At which biaxial strain in the (010) plane does W5Mo2 (C2/m) attain a mean nearest-neighbour distance of 2.676 Å, within 0.003 Å? The question was addressed by a series of MACE-MPA-0 calculations in MACE. Of all conceivable settings, runs are possible only at -2.4, -1.6, -0.8 and 0 %.

An initial calculation at 0 % resulted in 2.742 Å. Because stretching a crystal usually moves its atoms apart, a result that is too high indicates on which side the next setting lies. -1.6 % was therefore run, giving 2.697 Å. Joining the last two results by a straight line puts the target at roughly -2.35 %. At -2.4 %, the nearest available setting, the result was 2.675 Å. This is within the tolerance of the target, and the search was ended after three runs.